At what biaxial strain in the (001) plane does the band gap of HfSi4GeN8 (Pm) come to 2.06 eV, within 0.01 eV? Calculations with GFN1-xTB in tblite 0.8.0 answer this. The computed data cover only the settings -2.4, -1.2, 0, +1.2 and +2.4 %.

The search starts at 0 %, with 2.02 eV.

To learn which way raises the value, which is too low, a second run at +1.2 % follows, with 2.06 eV.

The target of 2.06 eV is thus met within the tolerance.